Candidates: 13 crystals that contain iron. The Young's modulus of each is calculated in turn with MEAM in LAMMPS until one reaches 208 GPa within 2 GPa. Volume per atom for each candidate, from earlier calculations:

| candidate | volume per atom (Å³) |
|---|---|
| Mn5Fe4Co6Ni (Fmmm) | 11.54 |
| MnFe3CoNi3 (P-4m2) | 11.56 |
| Fe3CoNi8 (C2/m) | 11.24 |
| Fe2CoNi2 (I4mm) | 11.34 |
| MnFe2CoNi8 (Pmm2) | 11.25 |
| MnFe4Co3 (Pm) | 11.59 |
| FeCoNi2 (Cmmm) | 11.27 |
| MnFe4Ni11 (Cm) | 11.33 |
| Fe7Co (P2/m) | 11.66 |
| Fe4CoNi2 (R-3m) | 11.61 |
| MnFe2Ni5 (Cmmm) | 11.41 |
| Fe3CoNi2 (P4/mmm) | 11.47 |
| FeCo3 (P-3m1) | 11.23 |

The choice of candidate follows a trend seen in earlier results for crystals that contain iron. There, a larger volume per atom mostly comes with a lower Young's modulus.

MnFe3CoNi3 is calculated first. Its Young's modulus is 172 GPa.

Since the value falls short of the target, MnFe4Ni11 is chosen next for its smaller volume per atom of 11.33 Å³. Result: 209 GPa.

This crystal meets the target of 208 GPa within tolerance. The search ends after two runs.